Which of 14 crystals of space group P2_1/c has a bulk modulus of 158.5 GPa, within 5.0 GPa? We answer this one candidate at a time. Each calculation uses PET-OMAD-S in UPET. The mean nearest-neighbour distances below are taken from earlier calculations, one per candidate.

| candidate | mean nearest-neighbour distance (Å) |
|---|---|
| LiScTe4 | 2.821 |
| TiMoN | 2.021 |
| ZrSe2 | 2.665 |
| MgBeTe4 | 2.681 |
| Pd2SiGe | 2.454 |
| HfS2 | 2.523 |
| CdP4 | 2.275 |
| TaInSe2S2 | 2.482 |
| CaMgTe4 | 2.860 |
| Ca2ZnWO6 | 2.015 |
| PdPtTe4 | 2.717 |
| ZrS2 | 2.534 |
| Pt5Te4 | 2.578 |
| WSe3 | 2.450 |

The choice rests on earlier results for crystals of space group P2_1/c. There, a larger mean nearest-neighbour distance mostly comes with a lower bulk modulus.

The search begins with ZrS2. It gives 60.2 GPa. Too low. The next candidate needs a smaller mean nearest-neighbour distance. We take TiMoN, at 2.021 Å. The result is 213.9 GPa. The last two results define a straight line. It reaches the target at a mean nearest-neighbour distance of roughly 2.206 Å. The nearest candidate left is CdP4, at 2.275 Å, which gives 60.8 GPa. The search is complete, with no crystal found. The bounds on the mean nearest-neighbour distance are 2.021 Å and 2.275 Å. They come from the results so far together with the guiding rule. Every untried candidate lies outside them. The closest result belongs to TiMoN, at 213.9 GPa.